Runs with PBEsol in VASP 6.6.1 were used to locate the strain along [111] under uniaxial stress at which the band gap of BP (zinc blende) equals 0.971 eV to within 0.007 eV. The set of possible settings is fixed: -1.5, -1, -0.5 and 0 %.

A first calculation at 0 % returns 1.112 eV. The opening run was at the limit of the settings and gave too high a value. All other settings are therefore on the same side, and -1 % came next. It returned 1.025 eV. The straight line through the two most recent points crosses the target at about -1.62 %. Running at -1.5 %, the nearest option, gives 0.973 eV. With this result inside the tolerance, the search is complete after three runs.